I looked for a crystal with a maximum zone-centre phonon frequency without LO shift of 342.10 cm⁻¹, within 10.00 cm⁻¹, among 11 crystals of space group P-3m1, working through them one at a time with r2SCAN+D3(BJ) in the unnamed code.

The following table gives the volume per atom of all the candidates, as found in earlier calculations.

| candidate | volume per atom (Å³) |
|---|---|
| YI | 35.5 |
| ScGaAu2S4 | 21.0 |
| ScGaAu2Se4 | 24.3 |
| LuInCu2O4 | 13.9 |
| YBr | 30.6 |
| Y2O3 | 13.4 |
| Mg2Al2Se5 | 23.0 |
| YCl | 27.7 |
| ZrSnTe4 | 31.9 |
| SnSeS | 24.6 |
| NbSn3S8 | 22.6 |

For crystals of space group P-3m1, earlier results show the volume per atom and maximum zone-centre phonon frequency without LO shift mostly move in opposite directions: where the volume per atom is larger, the maximum zone-centre phonon frequency without LO shift is mostly lower. That guided the choice.

I started with LuInCu2O4, whose maximum zone-centre phonon frequency without LO shift came out at 745.85 cm⁻¹. Being too high, the result pointed to a crystal with a larger volume per atom. That was YBr, at 30.6 Å³, with a result of 226.71 cm⁻¹. The last two results, joined by a straight line, point to a volume per atom of about 26.9 Å³. Among the remaining crystals YCl is closest, with 27.7 Å³, and it gave 280.03 cm⁻¹. On a straight line through the previous two points the target falls at a volume per atom of about 24.3 Å³. Taking the nearest candidate left, ScGaAu2Se4 (24.3 Å³), gave 321.23 cm⁻¹. A straight line through the last two results puts the target at a volume per atom of about 22.6 Å³. Of the crystals left, NbSn3S8 comes nearest, at 22.6 Å³, and it gave 342.18 cm⁻¹. This time the result was 342.18 cm⁻¹ for NbSn3S8, close enough to 342.10 cm⁻¹, and five runs had been enough.